Among 10 crystals of three elements, I searched for one with a basal-plane Drude plasma energy within 0.10 eV of 5.91 eV, calculating the candidates one at a time with r2SCAN in the unnamed code.

Values of the Fermi velocity from earlier calculations are available for all candidates. They are listed here.

```
candidate  structure  mean Fermi velocity (×10⁵ m/s)
AlIr2W        P4/mmm                            8.84
TiAl2Ir        I-4m2                            4.79
AlGaIr2       P4/mmm                            3.61
AlCo2W        P4/mmm                            4.72
TiMoGe          P3m1                            2.83
ZrTaC2          R-3m                            7.70
LaZrN2          R-3m                            7.37
InCu2Au       P4/mmm                           12.05
Cu2PtRh         P4mm                            2.96
Hf2InC          R-3m                            6.79
```

For crystals of three elements, earlier results indicate that a higher Fermi velocity mostly goes with a higher basal-plane Drude plasma energy, and I chose the candidates with this in mind.

My first calculation was for AlCo2W. The result is 5.01 eV. Too low, so I looked for a higher Fermi velocity and took Hf2InC (6.79 ×10⁵ m/s). The result is 5.00 eV. The result for Hf2InC moved away from the target, against the rule of thumb, so the Fermi velocity is not all that counts. I continue the search. Since the result is too low, the next candidate has a higher Fermi velocity. I chose AlIr2W (8.84 ×10⁵ m/s), which gives 5.87 eV. This is the crystal sought, with a value that matches 5.91 eV within the tolerance.